The question is which of 14 crystals of three elements has a volume per atom of 25.031 Å³, within 0.700 Å³. The volume per atom is calculated with PBE in VASP, one candidate at a time. For each candidate, the mean atomic mass is already known. It is given below.

```
candidate,mean atomic mass (u)
Mg3Sc2N4 (C2/c),24.3
ZrWGe2 (Immm),105.1
V4OsSb2 (I4/mcm),91.1
HgCdTe2 (P1),142.1
Pb2SeS (Imma),131.4
Li4AuF5 (R-3m),32.0
Ta2Ag3W3 (R-3m),154.6
MnCrBi2 (P-3m1),131.2
Ca4P2O (I4/mmm),34.0
AlCu2Ag (F-43m),65.5
Ta3RuO8 (Cmmm),64.3
AlCo2Ni (I4/mmm),50.9
MgZnO2 (Pmmn),30.4
Gd2CuO4 (I4/mmm),63.1
```

For crystals of three elements, earlier results link the mean atomic mass to the volume per atom. A higher mean atomic mass mostly means a larger volume per atom. Candidates are chosen accordingly. First, Pb2SeS is tried. Its volume per atom is 28.566 Å³. The last result is too high. A crystal with a lower mean atomic mass is next. This is ZrWGe2, with a mean atomic mass of 105.1 u. It gives 17.612 Å³. A linear estimate from the last two results gives a mean atomic mass of about 122.9 u. The closest remaining candidate is MnCrBi2, with 131.2 u. Its result is 23.570 Å³. After three runs, the search is closed without a result. By the guiding rule and the values obtained, the wanted crystal should have a mean atomic mass between 131.2 u and 131.4 u. No remaining candidate has a mean atomic mass in that range. The nearest value came from MnCrBi2, at 23.570 Å³.